Sought: the pressure at which ScB2 (P6/mmm) has a lattice parameter c of 3.33 Å, within 0.01 Å. Calculated with LDA in SIESTA. Runs are possible only at the following settings: 0, 5, 10, 15 and 20 GPa.

First run at 0 GPa: 3.43 Å. The current value is too high. It is known that pressure usually shortens the lattice parameters. The next setting is therefore 5 GPa, giving 3.40 Å. By a straight line through the last two runs, the target lies near 16.7 GPa. At 15 GPa, the nearest available setting, the result is 3.35 Å. Taking the last two runs as a straight line, the target falls at about 19.0 GPa. The closest setting available, 20 GPa, yields 3.33 Å. That is close enough to the target, so the search stops here.